To find the pressure that gives PtRu9 (P-6m2) a mean nearest-neighbour distance of 2.6074 Å (within 0.0010 Å), I ran a series of PET-MAD-S 1.6 calculations in UPET. Of all the settings one might want, only 0, 2.5, 5 and 10 GPa can actually be computed.

The first calculation is at 0 GPa and yields 2.6345 Å. So far the result is too high, and because pressure usually brings the atoms closer together, the search moves to 5 GPa. That run gives 2.6203 Å. A linear estimate based on the last two runs suggests 9.5 GPa. The closest setting is 10 GPa, and the calculation there gives 2.6073 Å. This result is close enough to 2.6074 Å, and the search ends after three runs.

The full list of runs, in the order they were carried out, is below.

```
pressure (GPa)  mean nearest-neighbour distance (Å)
0                                            2.6345
5                                            2.6203
10                                           2.6073
```